# Screening of crystals of space group I-42m that contain sulfur for a specified effective hole mass

Which of 11 crystals of space group I-42m that contain sulfur has an effective hole mass of 0.250 mₑ, within 0.040 mₑ? Candidates are calculated one by one, using PBEsol in VASP. Previous calculations provide the band gap for each candidate, as follows.

| candidate | band gap (eV) |
|---|---|
| Zn2GaCuS4 | 1.30 |
| Sc2CuAgS4 | 1.38 |
| ZnCu2GeS4 | 0.44 |
| CdAg2SiS4 | 0.95 |
| K2CdSiS4 | 1.49 |
| AlGaAg2S4 | 0.98 |
| MgZn3S4 | 2.35 |
| SrLi2SnS4 | 2.42 |
| BaAg2GeS4 | 0.50 |
| Na2SrGeS4 | 2.47 |
| Zn4TeSeS2 | 1.24 |

The selection draws on earlier results for crystals of space group I-42m that contain sulfur, in which a larger band gap has mostly been accompanied by a larger effective hole mass.

The first candidate is BaAg2GeS4, with an effective hole mass of 0.500 mₑ. Since the value is too high, the search moves to a smaller band gap and takes ZnCu2GeS4 (0.44 eV), which yields 0.268 mₑ. This is the crystal sought, and the search ends after two runs.